Minimum direct gap across crystals that contain germanium: search for a target value

Sought here is a crystal among 9 crystals that contain germanium with a minimum direct gap of 4.12 eV, within 0.10 eV. Values come from LDA in GPAW, one candidate at a time. All crystal structures had been relaxed with PBEsol before these calculations. For guidance, the known mean atomic mass of each candidate appears in the following table.

```
candidate  structure  mean atomic mass (u)
GePb2Te3        P3m1                 145.0
GeSn3O8         P2/m                  46.4
BaGeO3          R-3m                  51.6
Ba2GeTe3       P-3m1                 121.7
Ge3SnC4         P3m1                  48.1
Li2TiGeO5     P4/nmm                  23.8
HfGeSn2O8       Pmmm                  51.4
Li4GeO4          P-1                  18.3
SiGeO4        C222_1                  27.5
```

Earlier results for crystals that contain germanium show that those with a higher mean atomic mass mostly have a smaller minimum direct gap. This guides the choice.

For HfGeSn2O8, the first candidate, the minimum direct gap is 1.16 eV.

Since the result falls short of the target, Li4GeO4 follows, with a lower mean atomic mass of 18.3 u, and yields 4.18 eV.

With a result matching 4.12 eV, this crystal is the one looked for. It took two runs.